At which pressure does Al5NiCuPt2 (P3m1) attain a density of 7.584 g/cm³, within a tolerance of 0.010 g/cm³? Calculations with PBEsol in Quantum ESPRESSO are used to answer this. Runs can be carried out at 0, 1.5, 3 and 4.5 GPa only.

Starting at 0 GPa, the value obtained is 7.413 g/cm³. With the value too low, the relation that pressure raises the density determines the side on which to continue. The run at 3 GPa returns 7.578 g/cm³. This result is within the tolerance, and the search ends after two runs.